The question here is which of 16 films that contain vanadium has an ionisation energy of 7.83 eV, within 0.20 eV. We calculate the ionisation energy one candidate at a time with r2SCAN in the unnamed plane-wave code.

Earlier calculations give us the mean nearest-neighbour distance of every candidate, as listed here:

\begin{tabular}{lrrr}
\hline
candidate & crystal structure & film & mean nearest-neighbour distance (Å) \\
\hline
Li2VO2F(110) & C2/m & 7.9 Å & 1.910 \\
Ca2VN3(001) & C2/c & 5.7 Å & 1.953 \\
V2Cd2O7(110) & C2/m & 5.5 Å & 1.792 \\
TaVO5(100) & Pmn2\_1 & 9.4 Å & 1.753 \\
ScVO4(001) & I4\_1/a & 7.9 Å & 1.786 \\
YVO4(101) & I4\_1/a & 4.6 Å & 1.787 \\
VTlO3(010) & Pbcm & 21.9 Å & 1.902 \\
HfVO4(010) & Cmmm & 6.6 Å & 1.905 \\
LuVO4(110) & I4\_1/amd & 10.0 Å & 1.790 \\
Na3VO4(100) & I-42m & 12.5 Å & 1.906 \\
V2Mn2O7(010) & C2/m & 8.5 Å & 1.769 \\
V2O5(100) & Pmmn & 5.3 Å & 1.663 \\
Mg4VO5(001) & I4/m & 4.2 Å & 2.085 \\
Mg2V2O7(110) & C2/m & 15.1 Å & 1.766 \\
ZrTiVN3(11-20) & P3m1 & 9.1 Å & 2.012 \\
Nb3VC2(11-20) & P3m1 & 9.3 Å & 2.081 \\
\hline
\end{tabular}

For films that contain vanadium, earlier results suggest that a larger mean nearest-neighbour distance mostly goes with a lower ionisation energy. That tells us which candidate to try.

Starting with V2Cd2O7(110), the ionisation energy is 7.62 eV. As the result falls short of the target, ScVO4(001), with a smaller mean nearest-neighbour distance of 1.786 Å, is calculated next and gives 8.14 eV. The result exceeds the target. The next choice, LuVO4(110), has a larger mean nearest-neighbour distance of 1.790 Å and gives 7.93 eV. That matches the target of 7.83 eV, and we can stop after three runs.